# Finding a wanted formation energy among crystals that contain germanium

We search 16 crystals that contain germanium for one with a formation energy of -2.429 eV/atom, within 0.080 eV/atom. Each candidate is calculated in turn with SevenNet-l3i5 in SevenNet 0.13.0.

The known mean atomic mass of each candidate is given in the following table.

| candidate | mean atomic mass (u) |
|---|---|
| HfGe2SnO8 (I-4) | 47.54 |
| GeSeS (P4/mbm) | 61.22 |
| Co2PdGe (Heusler) | 74.23 |
| MgGeO2 (R-3m) | 32.23 |
| ScGaSiGeO7 (P1) | 29.76 |
| GePb2C (P-4m2) | 124.76 |
| Ni2SiGe (Pmn2_1) | 54.53 |
| TiWGe (I4mm) | 101.45 |
| MgZnAgGe (F-43m) | 67.55 |
| Fe2SiGe3 (I4mm) | 59.61 |
| Ge5Sn3 (P3m1) | 89.91 |
| SiGe7 (Pmm2) | 67.06 |
| Ca9Ge2SnO3 (P-3m1) | 44.84 |
| Si3Ge (R3m) | 39.22 |
| Zn2Co2Ru2SiGe (P-4m2) | 68.94 |
| Co3PtSi3Ge (R3) | 66.10 |

In earlier results for crystals that contain germanium, a higher mean atomic mass usually came with a higher formation energy. The search makes use of this.

1. Our first choice is Co3PtSi3Ge, with a result of -0.479 eV/atom.
2. The result is above the target. Next is MgGeO2, with a lower mean atomic mass of 32.23 u, which gives -1.593 eV/atom.
3. This is too high, so we go to a crystal with a lower mean atomic mass: ScGaSiGeO7, whose mean atomic mass is 29.76 u. It gives -2.408 eV/atom.

This crystal is the one we were looking for.